**Crystals of space group I4/mmm that contain tungsten screened for a target maximum zone-centre phonon frequency without LO shift**

One candidate at a time, MACE-MPA-0 calculations in MACE 0.3.16 are used to find which of 10 crystals of space group I4/mmm that contain tungsten reaches a maximum zone-centre phonon frequency without LO shift of 252 cm⁻¹, to within 10 cm⁻¹.

For reference, the mean nearest-neighbour distance of each candidate, known from previous calculations, is tabulated here.

| candidate | mean nearest-neighbour distance (Å) |
|---|---|
| HfW2CN2 | 2.168 |
| Zr2WC3 | 2.244 |
| HfW2N3 | 2.132 |
| TaNb2W2 | 2.795 |
| Nb2WMo2 | 2.773 |
| Pt2W | 2.751 |
| Sr2WO4 | 2.156 |
| W2MoN3 | 2.146 |
| TaCr2W2 | 2.644 |
| W4N3 | 2.136 |

Among crystals of space group I4/mmm that contain tungsten, earlier results indicate that a larger mean nearest-neighbour distance mostly goes with a lower maximum zone-centre phonon frequency without LO shift. The choice of candidates was guided by this. For W2MoN3, taken first, the maximum zone-centre phonon frequency without LO shift is found to be 510 cm⁻¹. To bring the value down, TaCr2W2 is calculated (mean nearest-neighbour distance 2.644 Å, larger): 256 cm⁻¹. The crystal sought is therefore this one. No further candidates were examined.